This section locates, by PBEsol calculations in GPAW, the pressure for which the lattice parameter a of WMoO6 (Imma) equals 7.412 Å within 0.003 Å. Calculations are available only at 0, 2, 4 and 6 GPa.

At 0 GPa, the first calculation yields 7.470 Å.

The value so far is too high. Since pressure usually shortens the lattice parameters, the next run used 4 GPa, which gave 7.431 Å.

A straight line through the last two runs reaches the target at about 5.9 GPa. The nearest available setting, 6 GPa, gives 7.410 Å.

The result meets the target of 7.412 Å within the tolerance, ending the search after three runs.